# Data on SiC (wurtzite): thickness of a hydrogen-capped film with (10-10) faces and the resulting minimum direct gap

The minimum direct gap of SiC (wurtzite) is to be brought to 3.03 eV, within 0.03 eV, by adjusting the thickness of a hydrogen-capped film with (10-10) faces. Each setting is calculated with PBE+D3 using SIESTA. All crystal structures were relaxed beforehand with PBEsol. Calculations are available only at the following settings: 5.3, 8, 10.7 and 13.3 Å.

The first setting tried is 8 Å, and the value there is 3.19 eV. Too high so far. To find out which way to move, a second run is made at 10.7 Å, and it yields 3.03 eV. With 3.03 eV at 10.7 Å, the target is reached.